Screening crystals of space group P4/mmm that contain oxygen for a target elastic constant C11

Goal: find one of 14 crystals of space group P4/mmm that contain oxygen with an elastic constant C11 of 161.27 GPa, within 7.00 GPa. Candidates are calculated one by one with PBEsol in the unnamed code.

The following table gives the known volume per atom of the candidates. All values are from earlier calculations.

\begin{tabular}{lr}
\hline
candidate & volume per atom (Å³) \\
\hline
Ba3ZrHf2O9 & 14.452 \\
InSb2BrO4 & 15.504 \\
Ca2Ti2O5 & 11.895 \\
Sr6SiGeO2 & 24.879 \\
LaBi2ClO4 & 17.422 \\
Ba2ScTaO6 & 13.774 \\
Ba2RuPbO6 & 14.508 \\
Hf2SnPbO6 & 13.911 \\
Ba2TiRuO6 & 12.458 \\
Sr2ZrTiO6 & 12.924 \\
CaCuO2 & 11.472 \\
KSrNb2O6 & 12.810 \\
Ba2NbInO6 & 14.236 \\
MgZn3O4 & 9.624 \\
\hline
\end{tabular}

For crystals of space group P4/mmm that contain oxygen, earlier results link the two properties. Those with a larger volume per atom mostly have a lower elastic constant C11. The next candidate is chosen on this basis.

First candidate: Hf2SnPbO6. Result: 347.56 GPa. Above the target, so we move to a larger volume per atom. LaBi2ClO4 has 17.422 Å³ and gives 160.97 GPa. The search is complete. This is the crystal it was looking for.